**Screening crystals of the Cu3Au type for a target Young's modulus**

Which of 12 crystals of the Cu3Au type has a Young's modulus of 58.2 GPa, to within 8.0 GPa? To answer this, the Young's modulus is calculated for one candidate at a time, with PET-MAD-S 1.6 in UPET. The table below lists the mean nearest-neighbour distance of each candidate, taken from earlier calculations.

| candidate | mean nearest-neighbour distance (Å) |
|---|---|
| ZrCd3 | 3.099 |
| AgPt3 | 2.809 |
| Ag3Sb | 3.010 |
| AlPt3 | 2.756 |
| InPt3 | 2.839 |
| Al3Rh | 2.706 |
| TaRu3 | 2.742 |
| CaBi3 | 3.512 |
| Al3In | 2.955 |
| GaPt3 | 2.764 |
| NaIn3 | 3.287 |
| NbRh3 | 2.734 |

Among crystals of the Cu3Au type, a larger mean nearest-neighbour distance has mostly gone together with a lower Young's modulus in earlier results, and this is used to choose among the candidates.

Starting with NbRh3, we obtain a Young's modulus of 339.9 GPa. That is too high, so the next candidate is a crystal with a larger mean nearest-neighbour distance: CaBi3, whose mean nearest-neighbour distance is 3.512 Å. It gives 16.5 GPa. Since the value falls short of the target, the next candidate should have a smaller mean nearest-neighbour distance. This is NaIn3, at 3.287 Å, which yields 37.3 GPa. Assuming a straight line through the last two results gives an estimated mean nearest-neighbour distance of 3.061 Å. Of the candidates still open, ZrCd3, with 3.099 Å, is closest. It gives 58.4 GPa. That matches the target, 58.2 GPa, and the search ends here.